### Finding a target heat capacity at 300 K among crystals with the rutile structure that contain oxygen

The goal is a heat capacity at 300 K of 18.9 J/(K·mol of atoms), within 0.1 J/(K·mol of atoms). The candidates are 8 crystals with the rutile structure that contain oxygen. We calculate them one after the other with PBEsol, using VASP.

Here is the mean nearest-neighbour distance for each candidate, taken from earlier calculations.

```
candidate  mean nearest-neighbour distance (Å)
SiO2                                     1.768
GeO2                                     1.885
RhO2                                     1.939
IrO2                                     1.959
OsO2                                     1.953
HfO2                                     2.076
SnO2                                     2.067
RuO2                                     1.934
```

For crystals with the rutile structure that contain oxygen, earlier results show that a larger mean nearest-neighbour distance mostly goes with a higher heat capacity at 300 K. We use this to pick the next candidate.

We start with SiO2. Its heat capacity at 300 K comes out as 14.1 J/(K·mol of atoms). The value is below the target. So the next crystal should have a larger mean nearest-neighbour distance. SnO2 has 2.067 Å, and it gives 18.9 J/(K·mol of atoms). This matches the target of 18.9 J/(K·mol of atoms). The search ends here.